This protocol describes a search for the biaxial strain in the (100) plane at which the maximum zone-centre phonon frequency without LO shift of PbTiO3 (P4mm) equals 669 cm⁻¹ within 2 cm⁻¹. All runs use PBEsol in GPAW. The runs can only be carried out at the following settings: -1.5, -0.75, 0, +0.75 and +1.5 %.

We start at +1.5 % and obtain 679 cm⁻¹.

The first run used a setting at one end of the available range, and its result came out too high. Only settings on one side are left to try, so the next run uses +0.75 %. It gives 669 cm⁻¹. With this, the target of 669 cm⁻¹ is met within the tolerance, and the search stops.